Runs with PBE in VASP search for the thickness of a film with (100) faces that brings the surface energy of TaWN2 (Imm2) to 2.32 J/m², within 0.02 J/m². The available settings are 4.4, 5.8, 7.3 and 8.8 Å, and nothing in between can be run.

A first calculation at 7.3 Å returns 2.27 J/m².

Below target. A second run at 5.8 Å is needed to see the direction, and it gives 2.31 J/m².

That is within the tolerance of the target, so the search ends.